Among 11 crystals of three elements, a crystal with a minimum direct gap of 3.11 eV, within 0.10 eV, is sought. Candidates are calculated one after the other with r2SCAN in VASP. For each candidate, the mean nearest-neighbour distance has been determined in earlier calculations. These values are collected in the table below.

| candidate | structure | mean nearest-neighbour distance (Å) |
|---|---|---|
| Cd2SeS | R-3m | 2.774 |
| InAg7O4 | R-3m | 2.100 |
| LaCuO2 | R-3m | 1.964 |
| NaLi2P | Heusler | 2.691 |
| KNbO3 | P4mm | 2.094 |
| TiSiO4 | P-3m1 | 1.686 |
| CdHg5S6 | P1 | 2.394 |
| CdHg5Se6 | P1 | 2.527 |
| ZnSiAs2 | I-42d | 2.387 |
| Ca2OsH6 | Fm-3m | 1.903 |
| K2SnI6 | Fm-3m | 3.146 |

Earlier results for crystals of three elements show that those with a larger mean nearest-neighbour distance mostly have a smaller minimum direct gap. This trend is used to guide the choice of candidates.

A first calculation was made for KNbO3, giving 2.89 eV. Since the result was too low, Ca2OsH6 was chosen next for its smaller mean nearest-neighbour distance of 1.903 Å. A value of 3.07 eV was obtained. This is the crystal that was looked for, and no further candidates are examined. In total, two runs were required.